**Which of the crystals of space group Cc meets a target volume per atom**

The task is to find which of 12 crystals of space group Cc has a volume per atom of 22.92 Å³, to within 0.50 Å³. Calculations with PBE in VASP give the volume per atom of one candidate at a time. Each candidate's mean atomic mass is known in advance, as the following table shows.

| candidate | mean atomic mass (u) |
|---|---|
| Al2H | 18 |
| Be2P | 16 |
| AlN | 20 |
| LiCl | 21 |
| AlBO2 | 17 |
| ZnBe2Se3 | 53 |
| MgS | 28 |
| Ga2BAs3 | 63 |
| ZrC | 52 |
| ZnBe2O3 | 22 |
| Mg2NiSe3 | 57 |
| Ga3As2P | 65 |

Among crystals of space group Cc, a higher mean atomic mass mostly goes with a larger volume per atom, as earlier results show. The search uses this to pick candidates.

For the first candidate, Ga2BAs3, the calculation gives 19.96 Å³. Too low, so we pick a crystal with a higher mean atomic mass. The choice is Ga3As2P, at 65 u, which gives 22.78 Å³. With this result, the search has found the crystal it looks for.